### Matching a required longitudinal speed of sound within crystals that contain magnesium

We search 10 crystals that contain magnesium for a longitudinal speed of sound of 6.2 km/s within 0.2 km/s, running PET-MAD-S 1.6+D3(BJ) in UPET on one candidate after another. The table below lists the volume per atom of each candidate from earlier calculations.

| candidate | volume per atom (Å³) |
|---|---|
| MgSn2Br6 (P-31m) | 31.02 |
| MgTe (rock salt) | 25.73 |
| Mg2TeS (P3m1) | 27.25 |
| Mg2Si (antifluorite) | 20.76 |
| Mg2Sn (antifluorite) | 25.12 |
| Mg2GeSnN4 (Pc) | 12.73 |
| Mg2CdHg3Te6 (C2) | 34.16 |
| Mg2Ge (antifluorite) | 21.09 |
| MgCdHgS3 (P3m1) | 24.34 |
| MgGeN2 (P3m1) | 11.80 |

Earlier results show a trend within crystals that contain magnesium. A larger volume per atom mostly comes with a lower longitudinal speed of sound, which points to the next candidate.

1. The search begins with MgGeN2. Its longitudinal speed of sound comes out at 7.6 km/s.
2. The result exceeds the target. We move to a larger volume per atom and take Mg2Si (20.76 Å³), which yields 8.0 km/s.
3. Contrary to the guiding rule, Mg2Si lands further from the target. The volume per atom does not decide the outcome alone, and we go on. To bring the value down, we pick a crystal with a larger volume per atom, Mg2TeS at 27.25 Å³. It gives 4.7 km/s.
4. From the last two results, a linear estimate gives a volume per atom of about 24.30 Å³. The closest candidate left is MgCdHgS3 (24.34 Å³), which gives 4.0 km/s.
5. The value for MgCdHgS3 goes the wrong way despite its volume per atom. The rule of thumb has limits, and the search carries on. To raise the value, we pick a crystal with a smaller volume per atom, Mg2Ge at 21.09 Å³. It gives 6.2 km/s.

That value meets the target, which identifies this crystal and ends the search.